# Locating a chosen refractive index among crystals of space group P4mm

Among 8 crystals of space group P4mm, we seek one with a refractive index of 1.911 within 0.030. The calculations use PBE+D3(BJ) as implemented in VASP, one candidate at a time. The following table lists the band gap of every candidate from earlier calculations.

| candidate | band gap (eV) |
|---|---|
| Li2ICl | 4.67 |
| LuScBr2O2 | 3.49 |
| LiAsO2 | 1.23 |
| LiSbO2 | 1.28 |
| AlBiO3 | 1.96 |
| LiBiO2 | 1.51 |
| Sb2IBrO2 | 1.24 |
| Ag2ICl | 1.27 |

Among crystals of space group P4mm, those with a larger band gap mostly have a lower refractive index, according to earlier results. The search uses this trend. We compute Ag2ICl first and obtain 2.403. This exceeds the target. The next candidate has a larger band gap. We choose LuScBr2O2, with 3.49 eV, which yields 2.136. The result is too high. We therefore pick a crystal with a larger band gap: Li2ICl, at 4.67 eV. It gives 1.868. A total of three runs did not yield the wanted crystal. The search rule, together with these results, points to a band gap between 3.49 eV and 4.67 eV. None of the untried candidates has a band gap within these bounds. The result closest to the target was that of Li2ICl, at 1.868.